It was to be found which of 14 films that contain nitrogen reaches an ionisation energy of 6.6 eV, within 0.1 eV. For this, the candidates were calculated one at a time with vdW-DF-cx, using SIESTA 5.4.2. All structures used here had first been relaxed with PBEsol.

The table below gives the band gap for each candidate, as obtained in earlier calculations.

| candidate | crystal structure | film | band gap (eV) |
|---|---|---|---|
| Si3N4(0001) | P6_3/m | 4.4 Å | 1.2 |
| InN(11-20) | wurtzite | 3.5 Å | 1.3 |
| Mg2Be4P3N(010) | Cm | 7.0 Å | 1.4 |
| Sc2AlN3(010) | C2/c | 13.9 Å | 0.4 |
| ZnGeN2(010) | Pna2_1 | 16.0 Å | 1.8 |
| GaN(10-10) | wurtzite | 11.0 Å | 1.7 |
| Ge2N2O(110) | Cmc2_1 | 14.8 Å | 2.0 |
| Ga3AsPN(010) | Cm | 3.7 Å | 2.1 |
| B2PN(11-20) | R3m | 7.2 Å | 0.2 |
| La2Si3N4O3(100) | P-42_1m | 7.8 Å | 1.7 |
| GaBSbN(11-20) | P3m1 | 3.4 Å | 1.5 |
| Y2Sc3N5(110) | I4/mmm | 4.7 Å | 0.4 |
| ScInN2(010) | C2/m | 6.5 Å | 0.3 |
| NbNO(010) | P2_1/c | 7.5 Å | 1.0 |

Among films that contain nitrogen, earlier results indicate that the ionisation energy is mostly higher where the band gap is larger. This served as a guide in the search.

The first calculation was done for InN(11-20) and gave an ionisation energy of 5.4 eV.

To bring the result up, Ge2N2O(110) was taken next, as its band gap of 2.0 eV is larger. It gave 6.6 eV.

The target of 6.6 eV is met within the tolerance, so this crystal is the one that was sought.